The aim is to find, among 13 crystals of three elements, one with a shear modulus of 22.7 GPa within 3.0 GPa. Candidates are calculated one by one using PET-OMat-S in UPET.

The candidates and their volume per atom, as found in earlier calculations, are as follows.

```
candidate              volume per atom (Å³)
Al2TeS2 (I4_1md)                     26.287
Zn6Ni5Au (Pmmm)                      12.707
Mn6NiPt5 (Pmmm)                      14.569
Ge2PbC3 (P3m1)                       14.336
CaTiCo10 (P6/mmm)                    13.119
Zr3HfN4 (Cmmm)                       12.019
CoPdGe (P4/nmm)                      13.857
ScVW (Imma)                          17.749
NbNiSi4 (R-3m)                       15.049
InAgAu (half-Heusler)                23.099
Fe2CoPd3 (Amm2)                      13.717
AlCu3Pt4 (I4/mmm)                    13.921
K4SeS (R-3m)                         36.769
```

In earlier results for crystals of three elements, crystals whose volume per atom is larger mostly have a shear modulus that is lower. This trend steers the search.

The calculation for AlCu3Pt4, the first candidate, yields a shear modulus of 61.9 GPa. As the value exceeds the target, a crystal with a larger volume per atom is chosen next. This is InAgAu, at 23.099 Å³, and the result is 0.6 GPa. Drawing a straight line through the two most recent results points to a volume per atom near 19.790 Å³. We therefore try ScVW (17.749 Å³) and obtain 28.5 GPa. After three runs, the workflow stops without finding a suitable crystal. The rule that guided the search, taken together with the values obtained, places the required volume per atom between 17.749 Å³ and 23.099 Å³. No untried candidate lies within that interval. The nearest value came from ScVW, with 28.5 GPa.